# How the pressure can be chosen to give CdPbO2 (P4mm) a required lattice parameter c

We wish to determine the pressure that brings the lattice parameter c of CdPbO2 (P4mm) to 3.49 Å, to within 0.02 Å. The calculations are made in VASP with rev-vdW-DF2. The available settings are limited to 0, 1.5, 3, 4.5 and 6 GPa, and the answer must be sought among these.

Our starting point is 0 GPa, which gives 3.92 Å.
The value so far is too high. We know that pressure usually shortens the lattice parameters, so the next setting to try is 1.5 GPa. It gives 3.75 Å.
We are still short of the target, although the direction is right. We therefore proceed to 3 GPa and find 3.64 Å.
Assuming a straight line through the two most recent points, we expect the target at about 5.0 GPa. The run at 4.5 GPa, the nearest available setting, gives 3.56 Å.
A straight line through the last two results reaches the target at about 5.8 GPa. The nearest available setting is 6 GPa, which gives 3.49 Å.
This lies within the tolerance, and we stop the search at this point.

The table below lists all the runs described above, in the order in which they were carried out.

```
pressure (GPa),c (Å)
0,3.92
1.5,3.75
3,3.64
4.5,3.56
6,3.49
```